Screen of crystals of three elements by effective hole mass

This section looks for a crystal among 9 crystals of three elements whose effective hole mass is 0.327 mₑ, within 0.060 mₑ. Candidates are calculated one after another with rSCAN in VASP. The geometries come from an earlier relaxation with LDA.

Each candidate's minimum direct gap comes from earlier calculations and is shown in the following table.

```
candidate         minimum direct gap (eV)
Al3Ga2As5 (R3m)                       1.7
Sc4InN5 (R-3m)                        1.8
InAsO4 (Cmcm)                         2.7
YScN2 (P4/mmm)                        0.3
SiSe2O6 (P2_1/c)                      4.8
Al3In2As5 (R3m)                       1.2
YTaO4 (P-4m2)                         3.3
Sc2SeO2 (I4/mmm)                      2.5
B2PN (R3m)                            1.6
```

Earlier results for crystals of three elements show that those with a larger minimum direct gap mostly have a larger effective hole mass. This guides the choice of candidates.

For InAsO4, the first candidate, the result is 1.642 mₑ. Too high. The search turns to Al3In2As5, whose minimum direct gap of 1.2 eV is smaller, and finds 0.219 mₑ. A straight line through the last two results puts the target at a minimum direct gap of about 1.3 eV. Of the remaining candidates, B2PN comes nearest (1.6 eV), and it gives 0.283 mₑ. This crystal is the one that was looked for, found after three runs.